### Finding the right pressure for the change in volume per atom of CdBi2S4 (I-42d)

For CdBi2S4 (I-42d), we want a change in volume per atom of −9.23 % (within 1.00 %) and ask which pressure gives it. Calculations with PET-OMat-S in UPET 0.3.1 were used to find out. The calculations could be done at 2, 4, 6 and 8 GPa only.

We started at 2 GPa and got −4.73 %.

The value from the first run, at the extreme setting, was too high. With only one direction left to go, we moved on to 6 GPa. This run gave −22.76 %.

Since the results at 2 GPa and 6 GPa are on either side of the target, the next run is at 4 GPa, in between. It gives −9.82 %.

That is within the tolerance, so the search stops here.

To hit −9.23 % exactly, interpolation between the runs suggests a setting of about 3.77 GPa.